CoAgPtRu (Pmmm): adjusting pressure to obtain a required maximum atomic spin moment

At which pressure does the maximum atomic spin moment of CoAgPtRu (Pmmm) reach 1.399 μB, within 0.007 μB? This is determined here through LDA (VWN) calculations in FLEUR. All calculations start from geometries previously relaxed with PBEsol. The admissible settings are limited to 0, 1.5, 3 and 4.5 GPa.

The first run, at 3 GPa, gives 1.451 μB. This is too high. As a single run does not show which direction to take, a second run is made at 1.5 GPa. It gives 1.500 μB. From the last two runs, a linear estimate puts the target at approximately 4.6 GPa. The nearest setting that can be used is 4.5 GPa, which gives 1.403 μB. The target is thereby reached within the tolerance, which ends the search after a total of three runs.